The task here is to find the pressure that brings the volume per atom of CoSi2 (fluorite) to 12.506 Å³, with a tolerance of 0.020 Å³. The answer comes from calculations with r2SCAN using the unnamed plane-wave code. Calculations are available only at the following settings: 0, 2, 4 and 8 GPa.

A first run at 8 GPa yields 12.052 Å³. The value so far is too low. Since pressure lowers the volume per atom, the next setting should lie on the side this indicates, so we try 4 GPa. It gives 12.270 Å³. If we draw a straight line through the last two results, it meets the target near -0.3 GPa. We run at 0 GPa, the closest setting available, and obtain 12.512 Å³. That is close enough to 12.506 Å³, and the search stops after three runs.

The following table gathers every run from this section, in the order in which it was performed.

```
pressure (GPa)	volume per atom (Å³)
8	12.052
4	12.270
0	12.512
```